For MgTa2O6 (P4_2/mnm), the question was at which strain along [001] under uniaxial stress its effective hole mass would equal 1.862 mₑ, within 0.003 mₑ. It was answered with PBEsol calculations run in VASP 6.6.1. The calculations could be set up only at the following settings: 0, +1.2, +2.4 and +3.6 %.

The first run, at +3.6 %, gave 1.854 mₑ. Starting from an extreme setting gave a value that was too low. With every remaining setting on one side, +1.2 % was tried next, and the result was 1.907 mₑ. The target was enclosed by the results at +1.2 % and +3.6 %, and +2.4 %, lying between them, came next. The value there was 1.861 mₑ. The result matched the target of 1.862 mₑ within the tolerance, and no further runs were made.